**Screening crystals of four elements for a target bulk modulus**

The task is to find, among 9 crystals of four elements, a crystal whose bulk modulus is 256.61 GPa to within 4.00 GPa. The bulk modulus is computed with PET-MAD-S 1.6 in UPET, one crystal after another.

Earlier calculations give the volume per atom of each candidate, as listed in the table below.

```json
[
  {"candidate": "LiAg3Pd2H4 (Amm2)", "volume per atom (Å³)": 11.2},
  {"candidate": "Ta4NbMoC6 (Cm)", "volume per atom (Å³)": 11.0},
  {"candidate": "Sr2TlAsI2 (P-6m2)", "volume per atom (Å³)": 37.9},
  {"candidate": "Si2Ge3Sn2C (Cm)", "volume per atom (Å³)": 21.5},
  {"candidate": "SrAlS2F (P4/mmm)", "volume per atom (Å³)": 17.7},
  {"candidate": "Ta2GeSnC2 (P3m1)", "volume per atom (Å³)": 17.1},
  {"candidate": "ZrTiSiGe (P2_1/m)", "volume per atom (Å³)": 16.8},
  {"candidate": "GaInBiSb (R3m)", "volume per atom (Å³)": 33.7},
  {"candidate": "Cu3AuPd2Sn6 (R3)", "volume per atom (Å³)": 19.9}
]
```

What we know from crystals of four elements is that a larger volume per atom tends to come with a lower bulk modulus. The choice of candidates follows from this.

The first calculation, for Ta2GeSnC2, gives 141.05 GPa. As the value falls short of the target, the next candidate is chosen with a smaller volume per atom. This is Ta4NbMoC6 (11.0 Å³), which yields 256.58 GPa. That makes it the crystal we set out to find.